The aim is a uniaxial stress of 0.239 GPa for Mg2SeS (P-4m2), within 0.050 GPa, and the strain along [001] under uniaxial stress needed for it is determined by calculation (r2SCAN+D3(BJ), the unnamed code). The runs are limited to -1.6, -0.8, +0.8 and +1.6 %, and no other settings can be calculated.

A first run was made at +1.6 %, giving 0.487 GPa. The value obtained so far is too high. Since more stretching needs more tensile stress, the next run is made with +0.8 %, which gives 0.233 GPa. This agrees with the target of 0.239 GPa within the tolerance. The search is therefore completed, after two runs.